Among 11 crystals of space group R-3m, we look for a mean nearest-neighbour distance of 2.9934 Å, to within 0.0400 Å, running PET-MAD-S 1.6+D3(BJ) in UPET for one candidate after another. The table below lists the mean atomic mass of each candidate, which is already known.

```
candidate  mean atomic mass (u)
MgBr2                        61
Bi2Te2S                     141
Sb8Te9                      125
CaPbF4                       54
KLuS2                        70
InCuO2                       53
KBiS2                        78
AgBiF4                       65
SrCaF4                       34
Al4C3                        21
V3Al3N8                      25
```

Guiding the choice is a trend from earlier results for crystals of space group R-3m: those with a higher mean atomic mass mostly have a larger mean nearest-neighbour distance.

For CaPbF4, the first candidate, the mean nearest-neighbour distance is 2.3938 Å.

That is too low, so a crystal with a higher mean atomic mass is next: Sb8Te9, whose mean atomic mass is 125 u. It gives 3.0147 Å.

This crystal is the one sought, matching 2.9934 Å. The search ends after two runs.